At which pressure does the density of TiCu (WC type) come to 7.23 g/cm³, to within 0.03 g/cm³? We answer this question with PBEsol calculations in Quantum ESPRESSO. Only the settings 0, 2.5, 5, 7.5 and 10 GPa may be used for runs. Intermediate values are not accessible.

A first calculation at 0 GPa gives a value of 6.74 g/cm³. We know from physics that pressure raises the density. With the present value too low, the appropriate next setting is 5 GPa, and the calculation there gives 7.00 g/cm³. A straight line through the last two runs reaches the target at about 9.4 GPa. The nearest available setting is 10 GPa, which gives 7.24 g/cm³. The result is within the tolerance, so the target of 7.23 g/cm³ is met and no further runs are needed.